Matching a wanted Young's modulus within a set of crystals of four elements

The task is to find, among 10 crystals of four elements, a crystal with a Young's modulus of 143.8 GPa, within 9.0 GPa. We calculate the Young's modulus for one candidate after another, with r2SCAN in the unnamed plane-wave code. From earlier calculations, the volume per atom of each candidate is already known. The values are listed below.

| candidate | volume per atom (Å³) |
|---|---|
| Al2In2BiAs3 (Pm) | 27.723 |
| AlCuIrRu (P4mm) | 13.090 |
| Ba2SrHf3O9 (P4/mmm) | 14.371 |
| Gd4BiSbO4 (P4/mmm) | 20.563 |
| Si2GePb3C6 (P31m) | 14.378 |
| NbAu3Se2S2 (Cmm2) | 26.763 |
| GaInAg2S4 (I-4) | 23.042 |
| AlGaPN (P3m1) | 15.498 |
| ZrSiN2O (P2_1) | 15.686 |
| YSc2InO6 (R3) | 12.621 |

The choice is guided by what earlier results show for crystals of four elements. Within this group, a larger volume per atom mostly comes with a lower Young's modulus.

We begin with Si2GePb3C6, which gives 240.3 GPa.

Since the value is too high, the next candidate should have a larger volume per atom. We take Gd4BiSbO4, with 20.563 Å³, which gives 90.0 GPa.

This is too low, so we turn to a crystal with a smaller volume per atom: ZrSiN2O, whose volume per atom is 15.686 Å³. It gives 103.6 GPa.

The result is below the target. We therefore choose a candidate with a smaller volume per atom, namely AlGaPN at 15.498 Å³, and obtain 148.9 GPa.

The result lies within the tolerance, which makes this the crystal sought. No further candidates need to be checked.